This search looks for the biaxial strain in the (001) plane that gives Al3GaIn2N6 (Cm) a density of 5.079 g/cm³, allowing 0.009 g/cm³. All runs are done in VASP 6.6.1 with PBE. For this search, runs are limited to -1.5, -0.75, 0, +0.75 and +1.5 %.

At 0 %, the first calculation yields 5.152 g/cm³. With the result too high, the search turns to the side indicated by physics: stretching a crystal usually lowers its density. Accordingly, +1.5 % is run next and returns 5.058 g/cm³. The results at 0 % and +1.5 % bracket the target. The next run, at +0.75 %, gives 5.104 g/cm³. The target of 5.079 g/cm³ lies between the results for +0.75 % and +1.5 %, two neighbouring settings, but neither result is within the tolerance. The search ends without a match. The closest result is 5.058 g/cm³, from +1.5 %. A straight line between the two results reaches 5.079 g/cm³ at about +1.16 %.